**Thickness of a film with (001) faces needed for a chosen work function in Cd (fcc)**

Which thickness of a film with (001) faces brings the work function of Cd (fcc) to 3.967 eV within 0.010 eV? Runs with PBE+D3(BJ)+SOC in GPAW 26.7.0 answer this. Before the calculations, the structures were relaxed with PBE. We can only run the calculations at 6.8, 9, 11.3 and 13.5 Å.

At 11.3 Å, the first run gives 4.156 eV. The value is too high, but the direction is not yet known. A second run at 9 Å gives 4.054 eV. The value moved toward the target but stopped short. At 6.8 Å, further on, it is 3.968 eV. The result meets the tolerance. We stop here.